Crystals of two elements screened by minimum direct gap

We search 13 crystals of two elements for a crystal whose minimum direct gap is 1.3 eV to within 0.2 eV. Each candidate is calculated separately with PBEsol, using Quantum ESPRESSO. All calculations start from structures previously relaxed with LDA.

The mean atomic mass of each candidate is already known and is listed below.

| candidate | structure | mean atomic mass (u) |
|---|---|---|
| SiO2 | Ima2 | 20.03 |
| SnC | wurtzite | 65.36 |
| HfO2 | rutile | 70.16 |
| Si9Ge | R3m | 32.54 |
| ZnO | P4_2/mnm | 40.69 |
| TiO2 | P4_2/mnm | 26.62 |
| SiO2 | C222_1 | 20.03 |
| TiC | zinc blende | 29.94 |
| SiO2 | rutile | 20.03 |
| MgTe | zinc blende | 75.95 |
| GeO2 | rutile | 34.88 |
| Ga2O3 | C2/m | 37.49 |
| Si3N4 | P6_3/m | 20.04 |

Among crystals of two elements, a higher mean atomic mass has mostly gone with a smaller minimum direct gap in earlier results. This guides which candidate to try next.

1. The first candidate is Ga2O3, and its minimum direct gap comes out as 2.5 eV.
2. The result is too high. Going to a higher mean atomic mass leads us to SnC (mean atomic mass 65.36 u), with a result of 1.1 eV.

This matches the target of 1.3 eV within the tolerance, so this crystal is the one we were looking for, found after two runs.